# Search among crystals of space group P6/mmm for a given maximum zone-centre phonon frequency without LO shift

Which of 12 crystals of space group P6/mmm has a maximum zone-centre phonon frequency without LO shift of 61 cm⁻¹, within 10 cm⁻¹? Runs with SevenNet-0 in SevenNet test one candidate at a time. The candidates and their mean nearest-neighbour distance, as known from earlier calculations, are as follows.

| candidate | mean nearest-neighbour distance (Å) |
|---|---|
| SrHfRu6Si4 | 2.538 |
| ScRe6Sn6 | 2.808 |
| Mn3ZnGe2 | 2.478 |
| BaGa2 | 2.931 |
| Li3As | 2.537 |
| SrGdCu10 | 2.587 |
| SrZrRu6Si4 | 2.543 |
| BaSi2 | 2.783 |
| ThCu2H2 | 2.105 |
| InBi2 | 3.299 |
| SrTiRu6Si4 | 2.533 |
| CaPd5 | 2.762 |

Earlier results for crystals of space group P6/mmm show a trend. Those with a larger mean nearest-neighbour distance mostly have a lower maximum zone-centre phonon frequency without LO shift. This guides the choice of candidates.

First candidate: ScRe6Sn6. Its maximum zone-centre phonon frequency without LO shift comes out at 227 cm⁻¹. Too high. So the next candidate has a larger mean nearest-neighbour distance. This is BaGa2, at 2.931 Å. Result: 148 cm⁻¹. Above the target. Next candidate: InBi2, with a larger mean nearest-neighbour distance of 3.299 Å. Result: 57 cm⁻¹. This is the crystal we were looking for. No further candidate is needed.